Dependence of the density of SiO2 (rutile) on biaxial strain in the (001) plane

For SiO2 (rutile), we seek the biaxial strain in the (001) plane at which the density comes to 4.10 g/cm³ within 0.01 g/cm³, using PW91 calculations in Quantum ESPRESSO 7.5. Calculations are available only at -0.8, 0, +0.8 and +1.6 %, so the answer must be chosen from these settings.

A first calculation at +1.6 % yields 4.05 g/cm³.

The value so far is too low. Since stretching a crystal usually lowers its density, the next run uses 0 %, which gives 4.15 g/cm³.

A straight line through the two latest results gives about +0.80 % for the target. The nearest available setting, +0.8 %, yields 4.10 g/cm³.

This meets the target of 4.10 g/cm³ within the tolerance, and no further runs are needed.